### Finding the share of Mg replaced by Zn that gives Mg4SiSnO8 (F-43m) its target formation energy

We want the share of Mg replaced by Zn at which the formation energy of Mg4SiSnO8 (F-43m) comes to −2.57 eV/atom, give or take 0.04 eV/atom. Calculations with PBEsol in Quantum ESPRESSO 7.5 should tell us. For this study, runs are limited to 0, 25, 50, 75 and 100 %, with nothing in between.

The first run, at 100 %, gives −1.71 eV/atom. Run one was already at the end of the range, and the value was too high. That leaves one direction to go, so the next run used 75 %. Result: −1.93 eV/atom.

A linear estimate from the last two points puts the target near 2 %, so we run the closest setting, 0 %, and get −2.56 eV/atom. That is inside the tolerance, so the search stops here after three runs.